Search over biaxial strain in the (010) plane for a target strain normal to the plane of MnNiB2P2 (Pm)

Calculations with the unnamed plane-wave code at the PBEsol level are used to find the biaxial strain in the (010) plane at which MnNiB2P2 (Pm) has a strain normal to the plane of −1.126 % ± 0.200 %. Calculations are available only at -2.4, -1.2, +1.2 and +2.4 %.

At −2.4 %, the first calculation yields 2.461 %.

The current value is too high. Since a crystal that is stretched in a plane usually gets thinner across it, the next setting is +1.2 %, which gives −1.130 %.

This is within the tolerance, and the search ends.